# Which strain along [1-100] under uniaxial stress gives the wanted lattice thermal conductivity at 300 K for SiC (P3m1)

I looked for the strain along [1-100] under uniaxial stress at which SiC (P3m1) has a lattice thermal conductivity at 300 K of 272.5 W/(m K), within 2.0 W/(m K). The runs used PET-OMAD-S in UPET. The calculations can only be done at -2, -1, 0, +1 and +2 %, so those are the values to pick from.

The starting point was 0 %, which gave 303.0 W/(m K). The value was too high. With one point I didn't know the direction, so I tried +1 %. That gave 289.2 W/(m K).

A straight line through the last two runs reaches the target at about +2.2 %. The nearest available setting is +2 %. It gave 273.5 W/(m K). This lies within the tolerance of the target. The search took three runs.